For GaAs (zinc blende), a Debye temperature of 332.6 K is wanted, within 3.0 K. The share of Ga replaced by Al that gives it is found from PET-OMAD-S calculations in UPET. Only the settings 0, 25, 50, 75 and 100 % are available for runs.

First, 100 % is tried. It gives 367.8 K. Too high a value was returned by the first run. That run had been made at an extreme setting. For this reason the remaining candidates all lie on one side, and 50 % is taken next. The result is 334.2 K. The result is close enough to 332.6 K, and the search is complete.